Search among crystals of space group Pm-3m for a given mean nearest-neighbour distance

This search covers 8 crystals of space group Pm-3m. The target mean nearest-neighbour distance is 2.266 Å, within 0.020 Å. Candidates are calculated one after the other with SevenNet-0 in SevenNet.

Each candidate's mean atomic mass is already available:

```
candidate  mean atomic mass (u)
Lu3ScS4                      87
Ca3SbAs                      63
Fe13Si3                      51
YAl3N4                       28
Fe13Sn3                      68
Ti3AlC                       37
Hf4C3N                       96
Fe13Ge3                      59
```

Earlier results for crystals of space group Pm-3m show a trend. Those with a higher mean atomic mass mostly have a larger mean nearest-neighbour distance. This guides the choice of candidates.

Fe13Ge3 is calculated first. The mean nearest-neighbour distance is 2.473 Å.

Above the target. Next candidate: Fe13Si3, with a lower mean atomic mass of 51 u. Result: 2.441 Å.

This is too high. The next choice is Ti3AlC, whose mean atomic mass is lower, at 37 u. It gives 2.263 Å.

The result is within the tolerance. This crystal is the answer. The search took three runs.